### Search for the pressure that sets the volume per atom of WMo3Te8 (Pm)

Using PBE+D3(BJ) in GPAW, runs at several settings of the pressure are made until the volume per atom of WMo3Te8 (Pm) lies within 0.1 Å³ of 22.7 Å³. Calculations are available only at 0, 2, 4 and 8 GPa.

At 0 GPa, the first run yields 24.2 Å³.
It is known that pressure lowers the volume per atom. With the value so far too high, the search moves to 2 GPa, which yields 23.3 Å³.
Drawing a straight line through the last two results gives about 3.3 GPa for the target. We use 4 GPa, the nearest available setting, and obtain 22.7 Å³.
The target value 22.7 Å³ is reached within the tolerance, which ends the search.